For Si3SnC4 (P-43m), we want the strain along [111] under uniaxial stress at which its band gap equals 1.647 eV within 0.009 eV. Runs with LDA in the unnamed plane-wave code settle this. The settings available for the runs were -3.6, -2.4, -1.2 and 0 %, and no others.

The search begins at 0 %, with a result of 1.752 eV. Our first run used the outermost setting there is, and the value it gave is too high. That leaves just one side to explore, so we move on to −1.2 %, which yields 1.707 eV. Drawing a straight line through the last two results, we expect the target at about −2.8 %. The nearest setting we can use is −2.4 %. It gives 1.649 eV. Since the result now agrees with the target within the tolerance, no further runs are needed.